This search looks for the pressure that brings the lattice parameter c of TaP (NiAs type) to 6.653 Å, with a tolerance of 0.002 Å, using PBEsol calculations run in SIESTA. The calculations are restricted to the following settings: 0, 2.5, 5 and 7.5 GPa.

The initial setting is 0 GPa, and it gives 6.682 Å. With the value too high, the choice of the next setting follows from the fact that pressure usually shortens the lattice parameters. Accordingly, 2.5 GPa is tried next, and it yields 6.672 Å. A straight line through the last two runs reaches the target at about 7.2 GPa. The nearest available setting is 7.5 GPa, which gives 6.652 Å. The result is close enough to the target of 6.653 Å, and the search stops after three runs.